This search looks for the biaxial strain in the (010) plane at which the density of Ba2ZrTiO6 (Pmm2) comes to 5.975 g/cm³, within 0.006 g/cm³. Each run uses PBE in VASP 6.6.1. Only the values -0.5, 0, +0.5 and +1 % can be sampled in the calculations.

The first run, at 0 %, gives 5.932 g/cm³.

The value is too low at this point. We moved to −0.5 %, since stretching a crystal usually lowers its density. The new value is 5.973 g/cm³.

The value is within the tolerance. No further runs are needed. The search took two runs.